## Exercise: choosing among crystals that contain sodium by formation energy

Task: search 14 crystals that contain sodium for a formation energy of -0.650 eV/atom within 0.090 eV/atom, running MACE-MPA-0+D3(BJ) in MACE for one candidate at a time.

From earlier calculations, the candidates have the following values of volume per atom.

| candidate | structure | volume per atom (Å³) |
|---|---|---|
| NaAlSe2 | I-42d | 24.828 |
| NaLaZr2O6 | Fm-3m | 14.142 |
| NaTeHO4 | P2_1/c | 13.786 |
| NaSbO3 | R-3 | 12.890 |
| KNa5Sb2O8 | P2 | 12.886 |
| KNaTaNbO6 | R3m | 12.868 |
| NaLaZr2O6 | P4/mmm | 14.147 |
| NaTaO3 | R3c | 11.984 |
| BaNa2MgP2O8 | P-3 | 12.251 |
| BaNaZrBiO6 | P4/nmm | 14.877 |
| NaMo3Se3 | P6_3/m | 20.020 |
| NaH2ClO | Cmcm | 14.076 |
| NaAgO | I4/mmm | 17.381 |
| NaLiTa2O6 | Fm-3m | 12.368 |

Earlier results for crystals that contain sodium show volume per atom and formation energy mostly rising together: a larger volume per atom, a higher formation energy. The next candidate is chosen accordingly.

We start with KNa5Sb2O8: -1.889 eV/atom. Too low, so the next pick has a larger volume per atom: NaAgO, 17.381 Å³, giving -0.905 eV/atom. By a straight line through the last two points, the target needs a volume per atom near 18.546 Å³. NaMo3Se3, with 20.020 Å³, is closest among the rest and yields -0.623 eV/atom. This is the one looked for. It agrees with -0.650 eV/atom within the tolerance.